### Finding the pressure that gives Ni6Si2Ge (P-6) its desired density

At which pressure does the density of Ni6Si2Ge (P-6) reach 8.00 g/cm³, within 0.04 g/cm³? Calculations with r2SCAN in the unnamed plane-wave code are used to answer this question. Calculations are available only at the following settings: 0, 5, 10, 15 and 20 GPa.

A first calculation at 5 GPa yields 8.21 g/cm³.

It is well established that pressure raises the density. As the current result was too high, the setting 0 GPa was the sensible next choice, and it returned 8.00 g/cm³. That is within the tolerance. The answer is 0 GPa, where the calculation gives 8.00 g/cm³.